At which biaxial strain in the (0001) plane does the mean nearest-neighbour distance of VGe2SbTe5 (P3m1) reach 2.8669 Å, to within 0.0010 Å? Calculations with rev-vdW-DF2 in VASP answer this. Calculations are limited to -2.25, -1.5, -0.75 and 0 %.

A first run is made at 0 %. It gives 2.8758 Å. The value so far is too high. Since stretching a crystal usually moves its atoms apart, the next setting is -1.5 %, on the side this points to. It gives 2.8592 Å. Drawing a straight line through the last two results puts the target near -0.80 %. At -0.75 %, the nearest available, the value is 2.8674 Å. That is within the tolerance, so the search ends here.